We are looking for a crystal with a substitution energy of 2.72 eV, within 0.20 eV, among 13 silicon-doped crystals. The substitution energy of each candidate is calculated with PET-OMAD-S in UPET, one by one.

Earlier calculations already give the change in volume per atom of each candidate, as listed below.

| candidate | crystal structure | defect | change in volume (%) |
|---|---|---|---|
| HfC | rock salt | Si-doped, cell of 54 atoms | 1.870 |
| Sc3Ga2InN6 | Cm | Si-doped, cell of 24 atoms | −1.833 |
| Sc5InN6 | C2/m | Si-doped, cell of 24 atoms | 6.268 |
| Ga2InN3 | I-4m2 | Si-doped, +2% biaxial strain in the (001) plane, cell of 30 atoms | −0.873 |
| Al3Ga2InN6 | Cm | Si-doped, cell of 24 atoms | −1.847 |
| Ti4AlGeC2 | P-6m2 | Si-doped, cell of 32 atoms | −0.418 |
| AlGa5P6 | C222 | Si-doped, cell of 24 atoms | 0.824 |
| InTlP2 | Cm | Si-doped, −2% biaxial strain in the (11-20) plane, cell of 36 atoms | −0.868 |
| NbP | Imm2 | Si-doped, −3% biaxial strain in the (100) plane, cell of 36 atoms | 0.236 |
| Ta3Al5 | P4/mmm | Si-doped, cell of 32 atoms | −0.521 |
| AlAs | rock salt | Si-doped, cell of 32 atoms | −0.258 |
| In8As5N3 | I-4m2 | Si-doped, cell of 32 atoms | −0.350 |
| AlCuPt2 | P4/mmm | Si-doped, cell of 32 atoms | −0.235 |

The choice is guided by a pattern seen earlier in silicon-doped crystals. Those whose change in volume per atom is larger mostly have a higher substitution energy.

1. We start with Si-doped Ta3Al5, which comes out at 0.09 eV.
2. The result is below the target, so we turn to a crystal with a larger change in volume per atom, namely Si-doped HfC (1.870 %), which gives 2.79 eV.

This crystal fits the target of 2.72 eV, and the search ends here.